### Finding the shear strain between [1-100] and [11-20] at which AlGaSbAs (R3m) reaches a target band gap

For AlGaSbAs (R3m), the shear strain between [1-100] and [11-20] is sought at which the band gap equals 0.35 eV to within 0.01 eV. The runs use PBEsol in GPAW. Calculations can be done at 0, +1.5, +3 and +4.5 % and at no other setting.

Starting at 0 %, the result is 0.41 eV. A value that is too high at the outermost setting leaves a single direction open. The search therefore continues with +1.5 % and obtains 0.35 eV. This agrees with 0.35 eV to within the tolerance, and the search is complete.